### Screening of crystals that contain bismuth for a set longitudinal speed of sound

Which of 11 crystals that contain bismuth has a longitudinal speed of sound of 2.92 km/s, within 0.07 km/s? The longitudinal speed of sound is calculated with PBEsol in GPAW, one candidate at a time. Each candidate's mean nearest-neighbour distance, known from earlier calculations, is given in the following table.

| candidate | structure | mean nearest-neighbour distance (Å) |
|---|---|---|
| InBiTe2 | R-3m | 3.16 |
| Na3BiSe4 | I-43m | 2.78 |
| Ba2BiAsO6 | Fm-3m | 2.13 |
| Li2LuBiS4 | C2/m | 2.68 |
| AgBi2S3Br | P2_1/m | 2.72 |
| Al2InBiP2 | Cm | 2.45 |
| Sr6BiSbN2 | Fm-3m | 2.79 |
| KMgBi | P4/nmm | 3.20 |
| Mg3Bi2 | P-3m1 | 2.96 |
| BiSb | R3m | 3.00 |
| AlGaBiAs | I2_12_12_1 | 2.54 |

Guiding the choice here is a trend from earlier results for crystals that contain bismuth, in which a larger mean nearest-neighbour distance mostly comes with a lower longitudinal speed of sound.

The first candidate is AgBi2S3Br, with a longitudinal speed of sound of 3.40 km/s. Mg3Bi2 follows, as its mean nearest-neighbour distance of 2.96 Å is larger and the last result was too high. The result is 3.16 km/s. The last two results, joined by a straight line, suggest a mean nearest-neighbour distance near 3.20 Å. Next is KMgBi (3.20 Å), the closest remaining, with 2.96 km/s. With the target of 2.92 km/s met within the tolerance, this crystal is the one that was looked for.